Which of 9 crystals that contain phosphorus has a density of 4.5 g/cm³, within 0.1 g/cm³? I calculate the density candidate by candidate with LDA in GPAW.

The mean atomic mass is already known for each candidate:

```
candidate           mean atomic mass (u)
AlGa2As2P (Imm2)                   57.87
RbMg4As2P (P4/mmm)                 45.44
AlGa2BP4 (P-42m)                   37.64
TaWMoAsP2 (Cm)                     99.60
InCdPS (R3m)                       72.57
AlGa3AsP3 (Cm)                     50.50
Al3P2N (P3m1)                      26.15
Ca3PN (Pm-3m)                      33.04
GaP (WC type)                      50.35
```

Earlier results for crystals that contain phosphorus show that those with a higher mean atomic mass mostly have a higher density. I use this to guide the choice of the next candidate.

Run 1: InCdPS, with a density of 5.0 g/cm³. Too high. The next candidate has a lower mean atomic mass: AlGa2As2P (57.87 u). The result is 4.5 g/cm³. With this crystal the target is met, and I end the search after two runs.